r2SCAN+rVV10 calculations in VASP are used to find the pressure that gives MoH3F3 (R3m) a mean nearest-neighbour distance of 1.7800 Å. A result within 0.0007 Å counts as a match. Runs are available only at 0, 4, 8 and 12 GPa.

First run: 1.7843 Å at 8 GPa.
A value that is too high calls for a change of setting. It is known that pressure usually brings the atoms closer together. This points to 12 GPa. With 12 GPa, the value is 1.7797 Å.
The search ends here, after two runs. The result is within the tolerance.
The setting for exactly 1.7800 Å is about 11.74 GPa, by interpolation between runs.